# Looking through crystals that contain oxygen for the right band gap

We have 11 crystals that contain oxygen and want one whose band gap is 0.656 eV, give or take 0.100 eV. The band gap is calculated with PBEsol in CP2K 2026.2, one candidate at a time. The table below collects the formation energy of each candidate, taken from earlier calculations.

| candidate | formation energy (eV/atom) |
|---|---|
| Y3MgO (Pm-3m) | -1.27 |
| NaLaTiO4 (I4mm) | -3.01 |
| K4HfCO6 (Imm2) | -2.07 |
| La3YSc4O12 (Im-3m) | -3.35 |
| Na2FeO4 (Cmcm) | -1.38 |
| LuNbO4 (I4_1/amd) | -3.08 |
| VWO5 (Pmc2_1) | -2.21 |
| Sr4Bi2O (I4/mmm) | -1.49 |
| Ba2ScTaO6 (Fm-3m) | -3.36 |
| LaTiSO2 (P4/mmm) | -2.60 |
| BaTiAl2O6 (R32) | -2.76 |

Among crystals that contain oxygen, a higher formation energy has mostly gone with a smaller band gap in earlier results, so that is our guide here. We began with K4HfCO6, whose band gap comes out at 3.407 eV. The value is too high, so we went for Y3MgO, which has a higher formation energy of -1.27 eV/atom. It gives 0.000 eV. A linear estimate from the last two results points to a formation energy near -1.42 eV/atom. The nearest remaining candidate is Na2FeO4 (-1.38 eV/atom), which gives 0.602 eV. This is the one we were looking for, found after three runs.